Setting the mean nearest-neighbour distance of TaCrMoC3 (P3m1) by variation of biaxial strain in the (0001) plane

This entry records a search for the biaxial strain in the (0001) plane at which TaCrMoC3 (P3m1) has a mean nearest-neighbour distance of 2.096 Å, to within 0.002 Å. All runs use MACE-MPA-0 in MACE 0.3.16. Calculations could be carried out only at the following settings: -2, -1, 0, +1 and +2 %.

The series began at 0 %, with a result of 2.112 Å.

The present result is too high, and because stretching a crystal usually moves its atoms apart, the appropriate side of the range is clear. The next run, at −1 %, returned 2.104 Å.

A straight line through the last two runs reaches the target at about −2.0 %. The nearest available setting, −2 %, gave 2.096 Å.

With 2.096 Å at −2 %, the target of 2.096 Å is met. The search is complete after three runs.